This section follows a search through 14 crystals that contain molybdenum for a formation energy of 0.27 eV/atom, with a tolerance of 0.05 eV/atom, where each candidate was calculated in turn with r2SCAN in VASP. The table below lists the mean nearest-neighbour distance of each candidate, as known from earlier calculations.

<table>
<tr><th>candidate</th><th>mean nearest-neighbour distance (Å)</th></tr>
<tr><td>Ni6MoSn (Pmm2)</td><td>2.503</td></tr>
<tr><td>PtRhMo6 (P4/mmm)</td><td>2.778</td></tr>
<tr><td>NbMo (R-3m)</td><td>2.734</td></tr>
<tr><td>ZrMoC2 (P4/mmm)</td><td>2.245</td></tr>
<tr><td>HfNb2MoAs4 (Pmm2)</td><td>2.615</td></tr>
<tr><td>ZrWMo2Si4 (Pmm2)</td><td>2.535</td></tr>
<tr><td>TaMoN (I-4m2)</td><td>2.139</td></tr>
<tr><td>HfCdMoO6 (P312)</td><td>1.984</td></tr>
<tr><td>ZrTiMo2Si8 (Pm)</td><td>2.495</td></tr>
<tr><td>HfMo (Cmmm)</td><td>2.777</td></tr>
<tr><td>TiMoN2 (P-6)</td><td>2.007</td></tr>
<tr><td>WMo3N2 (Imm2)</td><td>2.115</td></tr>
<tr><td>TaWMo2As2P2 (Pm)</td><td>2.487</td></tr>
<tr><td>Nb3Mo4 (C2/m)</td><td>2.749</td></tr>
</table>

Earlier results for crystals that contain molybdenum show that those with a larger mean nearest-neighbour distance mostly have a higher formation energy, and this guided the choice of candidates.

Starting with TaMoN, the calculation yields -0.74 eV/atom. As the result falls short of the target, ZrWMo2Si4, with a larger mean nearest-neighbour distance of 2.535 Å, is calculated next and gives -0.18 eV/atom. The value is too low, which points to a crystal with a larger mean nearest-neighbour distance, and NbMo, whose mean nearest-neighbour distance is 2.734 Å, yields 0.27 eV/atom. This is the crystal that was sought, and the search ends here.